**Finding the thickness of a film with (001) faces at which WSi2 (I4/mmm) reaches a target mean nearest-neighbour distance**

The target for WSi2 (I4/mmm) is a mean nearest-neighbour distance of 2.5201 Å, within 0.0030 Å. The setting to find is the thickness of a film with (001) faces, and PBEsol calculations in GPAW are used for it. The choice is limited to 3.9, 7.8, 11.7 and 15.7 Å. Settings in between can't be run.

The search begins at 7.8 Å, with a result of 2.5515 Å.

That is too high. One run alone does not tell which way to go, so the next is at 3.9 Å. It gives 2.5210 Å. Close enough to the target of 2.5201 Å. The search ends after two runs.